We search among 12 crystals that contain silver for a crystal with a mean nearest-neighbour distance of 2.85 Å, within 0.02 Å. We calculate the mean nearest-neighbour distance for one candidate at a time with PET-OMAD-S in UPET 0.3.1. We list the known mean atomic mass of the candidates below.

| candidate | structure | mean atomic mass (u) |
|---|---|---|
| Cu6Ag | C2/m | 70 |
| Ag2HgI4 | P-42m | 132 |
| InAg2Sb | Pmm2 | 113 |
| TaAlAgRu | F-43m | 104 |
| MgAg2SnS4 | I-4 | 61 |
| InAg7O4 | C2/m | 78 |
| Al2CuAg | P-3m1 | 56 |
| Ag3Hg | Cu3Au type | 131 |
| AgBiTe2 | P4/mmm | 143 |
| InAgSe2 | P3m1 | 95 |
| AgPbB | P6_3/mmc | 109 |
| Ag3Au3Sn2 | Pmm2 | 144 |

The choice follows a trend from earlier results: among crystals that contain silver, a higher mean atomic mass mostly comes with a larger mean nearest-neighbour distance.

The search begins with InAg7O4, which yields 2.09 Å. Since the result is too low, the next candidate has a higher mean atomic mass. Ag3Au3Sn2 (144 u) gives 2.86 Å. The crystal thus meets the target of 2.85 Å, and no further candidate is needed.